Searching crystals that contain silicon for a target formation energy

The aim is to identify one of 12 crystals that contain silicon with a formation energy of -0.54 eV/atom, accurate to 0.10 eV/atom, and PBE calculations in VASP are carried out candidate by candidate. Previous calculations have established the mean nearest-neighbour distance for each candidate, and the table that follows gathers these results.

| candidate | mean nearest-neighbour distance (Å) |
|---|---|
| CdSiGeSnO7 (P1) | 1.7751 |
| Co2Pt2Si3Ge (Pm) | 2.3191 |
| HfSiO4 (Pc) | 1.7793 |
| SiGeO4 (P3) | 1.6594 |
| TiWSi4 (Amm2) | 2.5695 |
| Si5Sn2 (Imma) | 2.4451 |
| NiPdSi2 (Pmc2_1) | 2.3496 |
| TiSiN2 (R-3m) | 1.9902 |
| Si2GeC3 (P6_3mc) | 1.9061 |
| Si3Ge4Sn3 (Cm) | 2.5232 |
| Pt4Si3Sn3 (P-6m2) | 2.6191 |
| HfSi2SnO8 (P1) | 1.7341 |

For crystals that contain silicon, earlier results show that the mean nearest-neighbour distance and the formation energy mostly rise together, with a larger mean nearest-neighbour distance usually coinciding with a higher formation energy, and the search made use of this. The search starts with HfSiO4, for which the calculation gives -3.02 eV/atom. The value lies below the target, which points to a candidate whose mean nearest-neighbour distance is larger. For Pt4Si3Sn3, with 2.6191 Å, the result is -0.38 eV/atom. A straight line through the last two results puts the target at a mean nearest-neighbour distance of about 2.5682 Å. Of the remaining candidates, TiWSi4 comes nearest with 2.5695 Å, and it gives -0.22 eV/atom. That TiWSi4 moves the result away from the target shows the limits of the rule of thumb, since the mean nearest-neighbour distance is not all that counts. As the result exceeds the target, the search turns to a crystal with a smaller mean nearest-neighbour distance, namely Si5Sn2 (2.4451 Å), and obtains 0.11 eV/atom. The result for Si5Sn2 has moved away from the target, contrary to the rule of thumb, so the mean nearest-neighbour distance is evidently not all that matters. As the result exceeds the target, the search turns to a crystal with a smaller mean nearest-neighbour distance, namely NiPdSi2 (2.3496 Å), and obtains -0.51 eV/atom. This value matches the target of -0.54 eV/atom within the tolerance, so this crystal is the one sought.